# Looking through films that contain scandium for a set ionisation energy

The task is to find, among 8 films that contain scandium, one with an ionisation energy of 3.97 eV, give or take 0.05 eV. Each candidate is calculated in turn with HSE03 in VASP. The crystal structures were relaxed beforehand with r2SCAN. Earlier calculations already give the band gap of each candidate. The table below lists them.

| candidate | crystal structure | film | band gap (eV) |
|---|---|---|---|
| ScGaN2(11-20) | P3m1 | 6.7 Å | 2.74 |
| Sc3AlN4(010) | C2/m | 4.6 Å | 1.13 |
| Sc5InN6(100) | C2/m | 14.3 Å | 0.99 |
| ScCuTe2(11-20) | P3m1 | 8.5 Å | 1.60 |
| YScN2(010) | C2/m | 5.0 Å | 0.41 |
| ScOF(010) | P2_1/c | 5.1 Å | 3.30 |
| Sc3InN4(100) | I4/mmm | 6.8 Å | 2.07 |
| Sc4AlN5(010) | Immm | 4.4 Å | 1.69 |

Among films that contain scandium, a larger band gap usually goes with a higher ionisation energy. The search uses this as a guide.

The search opens with YScN2(010). Its ionisation energy is 2.98 eV. The result falls short. We turn to a crystal with a larger band gap: Sc4AlN5(010), at 1.69 eV. Its result is 3.95 eV. This crystal is the one the search was looking for.